This search looks for the biaxial strain in the (001) plane at which the density of MgZn2O3 (Cmc2_1) comes to 4.888 g/cm³, within 0.010 g/cm³. Each run uses PBEsol in VASP. Only the values -3, -1.5, 0, +1.5 and +3 % can be sampled in the calculations.

The starting point is +1.5 %. It gives 4.680 g/cm³. The value is too low at this point. We moved to −1.5 %, since stretching a crystal usually lowers its density. The new value is 4.810 g/cm³.

A linear estimate from the last two runs puts the target near −3.3 %. The closest setting is −3 %. It gives 4.891 g/cm³. The result is within the tolerance, so the search stops. In total we made three runs.